Which pressure gives GeTe (R3m) a lattice parameter a of 4.086 Å? A deviation of up to 0.004 Å is accepted. The lattice parameter a is calculated with LDA in CP2K 2026.2. Calculations can be done for 0, 1.5, 3 and 4.5 GPa and for no other setting.

The first setting tried is 0 GPa. It yields 4.142 Å.
Current value: too high. Because pressure usually shortens the lattice parameters, we move to 1.5 GPa. Result: 4.112 Å.
Assuming a straight line through the last two runs, the target falls at about 2.8 GPa. The nearest setting, 3 GPa, gives 4.085 Å.
This meets the target, 4.086 Å, within the tolerance. The search took three runs.